### Search for a given ionisation energy in films with (10-10) faces

Aim: among 13 films with (10-10) faces, find one with an ionisation energy of 5.40 eV, within 0.10 eV. Candidates are calculated one by one with PBEsol in Quantum ESPRESSO 7.5.

Earlier calculations give the band gap of each candidate:

| candidate | crystal structure | film | band gap (eV) |
|---|---|---|---|
| SiO2(10-10) | P3_121 | 5.7 Å | 3.456 |
| Li6SbAs(10-10) | R-3m | 6.5 Å | 0.488 |
| CsCdBr3(10-10) | P6_3/mmc | 13.2 Å | 3.006 |
| SrNiO3(10-10) | P6_3mc | 9.3 Å | 1.127 |
| Ge(10-10) | R-3 | 3.6 Å, H-capped | 2.212 |
| ScAuO2(10-10) | P6_3/mmc | 11.2 Å | 1.863 |
| KSnAs(10-10) | P6_3mc | 3.6 Å | 0.620 |
| Mg2ZnO3(10-10) | – | 10 Å, Mg at the surface | 0.159 |
| Pb3Te2Se(10-10) | P-3m1 | 11.6 Å | 0.377 |
| SrCa2F6(10-10) | P-3m1 | 13.6 Å | 5.790 |
| AgCl(10-10) | wurtzite | 7.3 Å | 1.399 |
| AlInO3(10-10) | P6_3/mmc | 5.6 Å | 1.588 |
| Sc2Al3InN6(10-10) | P31m | 9.8 Å | 2.096 |

Since a larger band gap has mostly meant a higher ionisation energy for films with (10-10) faces in earlier results, the next candidate is picked by its band gap.

1. Starting with CsCdBr3(10-10), the calculated ionisation energy is 5.75 eV.
2. This is too high. The next candidate should have a smaller band gap. Ge(10-10), at 2.212 eV, gives 5.39 eV.

This crystal fits the target, so the search stops here.